Finding the pressure that gives Zr2Ni (I4/mcm) a chosen lattice parameter c

The goal is the pressure at which Zr2Ni (I4/mcm) has a lattice parameter c of 5.12 Å, to within 0.01 Å. Each run uses EAM in LAMMPS. The available settings are 0, 2, 4 and 6 GPa. No others can be computed.

At 2 GPa, the result is 5.15 Å. So far the result is too high. We know that pressure usually shortens the lattice parameters. That points to 6 GPa, which gives 5.09 Å. By a linear estimate, the target lies at about 4.0 GPa. The closest available setting is 4 GPa, and it gives 5.12 Å. At 4 GPa we have 5.12 Å, close enough to 5.12 Å. The search ends after three runs.